The question here is which strain along [110] under uniaxial stress brings the minimum optical phonon frequency of BP (zinc blende) to 784.82 cm⁻¹, within 1.00 cm⁻¹. We answer it with PBEsol calculations in VASP. Results can be obtained for -2, -1, +1 and +2 % and nothing in between.

At -1 %, the first calculation comes out at 810.83 cm⁻¹. That is too high, and a single run does not show which way to go, so the next run is at +1 %. It gives 797.90 cm⁻¹.

A straight line through the last two runs reaches the target at about +3.0 %. The nearest available setting is +2 %, which gives 785.45 cm⁻¹. That is within the tolerance, so the search ends here after three runs.